Among 14 crystals of space group Cm, the aim is to find a crystal with a Young's modulus of 145.1 GPa, within 3.0 GPa. Each candidate is calculated in turn, using GFN1-xTB in tblite 0.8.0.

The following table gives the mean nearest-neighbour distance of the candidates, taken from calculations made earlier.

```
candidate     mean nearest-neighbour distance (Å)
HfTi5C3N3                                  2.0714
Ga3InSbAs3                                 2.4929
Al4As3P                                    2.3875
Si3Ge2SnC2                                 2.0806
Ga5InAs3P3                                 2.4493
Al4Ga2AsP5                                 2.4019
Si10GeSn                                   2.4199
Al2GaAsP2                                  2.3973
Al4AsP3                                    2.3908
Si11Sn                                     2.4211
AlGa2In2As4P                               2.4306
Ga2AsP                                     2.4560
Al4Ga4As5PN2                               2.1853
AlGa3InAs3P2                               2.4274
```

For crystals of space group Cm, a larger mean nearest-neighbour distance has mostly been found together with a lower Young's modulus in earlier results. The search uses this to decide which candidate to calculate next.

Starting the search, HfTi5C3N3 is calculated first and gives 306.1 GPa.

With the last result too high, AlGa2In2As4P is chosen next for its larger mean nearest-neighbour distance of 2.4306 Å. Its calculation gives 65.2 GPa.

This is too low, so the next candidate should have a smaller mean nearest-neighbour distance. The choice is Al4Ga4As5PN2, whose mean nearest-neighbour distance is 2.1853 Å, and it gives 87.8 GPa.

Since the result lies below the target, a crystal with a smaller mean nearest-neighbour distance is taken next: Si3Ge2SnC2, at 2.0806 Å, which gives 143.8 GPa.

This crystal is therefore the one the search was looking for, and the search ends after four runs.